### Effect of biaxial strain in the (100) plane on the volume per atom of Ni2Pt2Si3Ge (Pm)

The aim is to find the biaxial strain in the (100) plane at which the volume per atom of Ni2Pt2Si3Ge (Pm) reaches 14.101 Å³, within 0.020 Å³. This is determined by calculations with PET-OMat-S in UPET 0.3.1. Runs are restricted to the settings -1.6, -0.8, 0, +0.8 and +1.6 %.

Starting at 0 %, the calculation gives 14.181 Å³. At this stage the result was too high. It is known that stretching a crystal usually gives it more volume. Accordingly, the search moved to −0.8 %, where the calculated value was 14.093 Å³. This satisfies the tolerance. In total the search comprised two runs. By interpolation between the calculated points, the setting for exactly 14.101 Å³ is about −0.727 %.